The phonon-limited resistivity at 300 K of 9 crystals of three elements is calculated one by one with PBEsol in the unnamed plane-wave code until one comes to 17.76 μΩ cm within 1.00 μΩ cm. The following values of Fermi velocity come from earlier calculations on the candidates.

```
candidate     structure  mean Fermi velocity (×10⁵ m/s)
Zn2InN             R-3m                             6.1
TaWC2              Imm2                             3.4
Ti2NiW           P4/mmm                             3.3
TaAl2Rh          P4/mmm                             5.0
NbGaCo2          P4/mmm                             3.9
NbWMo2           P4/mmm                             7.3
InNiSn     half-Heusler                             9.3
Hf2CO             P-3m1                             4.1
TiGa2Ag          P4/mmm                             4.9
```

Within crystals of three elements, earlier data link a higher Fermi velocity with a lower phonon-limited resistivity at 300 K in most cases. This guides the choice, and the rule is not applied beyond crystals of three elements. A first calculation for NbWMo2 yields 3.98 μΩ cm. Below target, so a lower Fermi velocity is needed. TaAl2Rh, at 5.0 ×10⁵ m/s, gives 17.79 μΩ cm. This crystal is the one sought, and the search ends after two runs.